The pressure at which the lattice parameter c of Pd2Ru3Si3Ge2 (Cmmm) comes to 2.999 Å, within 0.001 Å, is sought. Calculations were performed with MACE-MPA-0 in MACE. No settings other than 0, 1.5, 3 and 4.5 GPa were considered in the calculations.

A first run is made at 4.5 GPa. It gives 2.987 Å.
The next run used 3 GPa, which gave 2.992 Å. This setting was chosen on the side indicated by physics, since pressure usually shortens the lattice parameters and the preceding value was too low.
By a linear estimate from the last two runs, the target lies at about 0.9 GPa. The run is made at the nearest available setting, 1.5 GPa, and gives 2.996 Å.
The target is estimated at about 0.4 GPa by a straight line through the two latest runs. The nearest setting that can be used is 0 GPa, and it gives 2.999 Å.
The target 2.999 Å is thereby reached within the tolerance, and no further runs were made.

The runs are summarized in the following table in the order in which they were made.

| pressure (GPa) | c (Å) |
|---|---|
| 4.5 | 2.987 |
| 3 | 2.992 |
| 1.5 | 2.996 |
| 0 | 2.999 |